### A crystal with a set maximum zone-centre phonon frequency without LO shift among crystals of space group R-3m

Candidates: 14 crystals of space group R-3m. Wanted: a maximum zone-centre phonon frequency without LO shift of 294 cm⁻¹, tolerance 20 cm⁻¹. The maximum zone-centre phonon frequency without LO shift is computed candidate by candidate with PET-OMat-S in UPET. Known mean atomic mass of each candidate:

| candidate | mean atomic mass (u) |
|---|---|
| Fe2Ni3O5 | 36.8 |
| Ti2Fe4PbC | 67.3 |
| Y6ScInN8 | 50.3 |
| Hf2Ta3C5 | 96.0 |
| Pb7Se3S4 | 129.7 |
| Ni6Pt | 78.2 |
| ZrSn3Se8 | 89.9 |
| Al4CoRh | 45.0 |
| MgNiO2 | 28.7 |
| CuAg2O2 | 62.3 |
| Al2Ni3P | 43.5 |
| Y2ScAlN4 | 38.2 |
| Cs2Rb2PCl | 83.9 |
| CdSnSe2 | 97.3 |

Guide for this search: among crystals of space group R-3m, those with a higher mean atomic mass mostly have a lower maximum zone-centre phonon frequency without LO shift. This comes from earlier results. First: MgNiO2. Result: 542 cm⁻¹. The value is too high, so the search moves to a higher mean atomic mass. Ti2Fe4PbC has 67.3 u, and its result is 717 cm⁻¹. Unexpected: Ti2Fe4PbC ends up further from the target. The mean atomic mass is not the whole story. The search continues. Since the result is too high, Pb7Se3S4 is chosen next for its higher mean atomic mass (129.7 u). Its calculation yields 215 cm⁻¹. Too low. So the next pick has a lower mean atomic mass. CdSnSe2, with 97.3 u, gives 133 cm⁻¹. CdSnSe2 went the wrong way. So the mean atomic mass alone does not decide the result. The search continues. Since the value is too low, the search moves to a lower mean atomic mass. Ni6Pt, with 78.2 u, gives 291 cm⁻¹. The target was 294 cm⁻¹. This crystal meets it. No further candidates are needed.